Selecting a crystal with a prescribed effective electron mass from crystals that contain zinc

To find an effective electron mass of 0.259 mₑ within 0.010 mₑ among 10 crystals that contain zinc, the candidates are calculated one by one with revPBE+D3(BJ) in CP2K 2026.2. Earlier calculations give the minimum direct gap of each candidate, listed in the following table.

```
candidate	minimum direct gap (eV)
Zn2Cd3SeS4 (R3m)	0.72
ZnTe (zinc blende)	1.41
ZnSnP2 (I-42d)	1.05
Zn3N2O8 (P2_1/c)	3.34
Zn3CdF8 (C2/m)	3.18
ZnSiN2 (P3m1)	0.86
Zn5CdSeS5 (P3m1)	1.42
Rb4ZnAsP (R3m)	0.98
Cs4ZnAsP (R3m)	1.21
ZnCdTe2 (R3m)	0.84
```

Earlier results for crystals that contain zinc show that those with a larger minimum direct gap mostly have a larger effective electron mass. This guides the choice of candidates.

First, Cs4ZnAsP is calculated, giving an effective electron mass of 0.287 mₑ. To bring the value down, the next candidate is Rb4ZnAsP, with a smaller minimum direct gap of 0.98 eV. Its result is 0.259 mₑ. This is the crystal that was looked for, and the search ends.